I wanted to find the pressure at which the lattice parameter a of CaSiO3 (cubic perovskite) reaches 3.517 Å, within 0.002 Å, using N12 calculations in VASP 6.6.1. I can only run calculations at the following settings: 0, 3, 6 and 9 GPa.

At 0 GPa, the first result was 3.546 Å. The value so far is too high. Since pressure usually shortens the lattice parameters, I moved to 3 GPa, which gave 3.532 Å.

The linear estimate from the two latest runs is 6.2 GPa. Taking the nearest setting, 6 GPa, I obtained 3.518 Å. The result lies within the tolerance of the target, so no further runs are needed.